**Finding a crystal with a chosen bulk modulus among crystals that contain germanium**

Which of 13 crystals that contain germanium has a bulk modulus of 220.0 GPa, within 5.0 GPa? We calculate the bulk modulus with PET-OMat-S in UPET, one candidate after another.

The table below collects the volume per atom of every candidate from earlier calculations.

```
candidate            volume per atom (Å³)
Cs2GePbI6 (P4/mmm)                  48.09
ZrHfGe2O8 (P422)                    10.50
Pd3PtSi2Ge2 (Pm)                    15.92
Pt2SiGe (Pm)                        16.07
Si5Ge7 (P3m1)                       22.27
GePb3C2 (P3m1)                      23.48
Co2Ni2SiGe3 (P1)                    13.07
AlCo4Si3Ge4 (I-42m)                 14.24
Zr2NbGe6 (C222)                     17.71
GePb2C (P-4m2)                      26.05
ZrHfSiGeS2 (Pmm2)                   17.29
Ta2V2Si7Ge (Imm2)                   14.17
Si3GeSnC (P1)                       19.09
```

Earlier results for crystals that contain germanium show that those with a larger volume per atom mostly have a lower bulk modulus. This guides the choice of candidates.

We begin with ZrHfSiGeS2, which gives 124.9 GPa.

This is too low, so we turn to a crystal with a smaller volume per atom: ZrHfGe2O8, with 10.50 Å³, which gives 219.9 GPa.

This crystal meets the target of 220.0 GPa, and the search stops.